Search among crystals of space group C2 for a target refractive index at 193 nm

Which of 11 crystals of space group C2 has a refractive index at 193 nm of 1.2, within 0.1? The search answers this by calculating one candidate at a time with PBEsol in VASP 6.6.1.

Previous calculations provide the band gap of all candidates. The table below lists them.

```
candidate     band gap (eV)
Na3Al2AgB2S8           2.46
Sc2In2As3F3            0.17
W2Mo4Si3               0.00
MgBe3Ge4P8             0.85
Lu2NbVO8               2.61
NaAl2Ag3B2S8           2.12
Ag2HgSnSe2S2           0.00
Sc2In2P3F3             0.36
CaAgAuSiS4             0.52
Mg3BeGe4P8             0.96
Sc2In2N3F3             1.72
```

For crystals of space group C2, earlier results link band gap and refractive index at 193 nm. A higher value of one mostly comes with a higher value of the other. The choice of candidates follows this.

The first run is for CaAgAuSiS4. It gives 2.1.

The target is lower than this. A smaller band gap is needed. W2Mo4Si3, with 0.00 eV, yields 1.2.

This is within the tolerance. This crystal is the one sought.